At which biaxial strain in the (10-10) plane does the minimum direct gap of Al4C3 (R-3m) come to 1.804 eV, within 0.010 eV? Calculations with PBEsol in Quantum ESPRESSO 7.5 answer this. At present, the runs are limited to -3, -2, -1 and 0 %.

Starting at -1 % gives a value of 1.882 eV. At this point the value is too high. To find out which way to go, a run at -3 % is added, and it gives 1.721 eV.

A straight line through the last two runs reaches the target at about -2.0 %. The nearest available setting is -2 %, which gives 1.805 eV. This is within the tolerance, so the search ends here.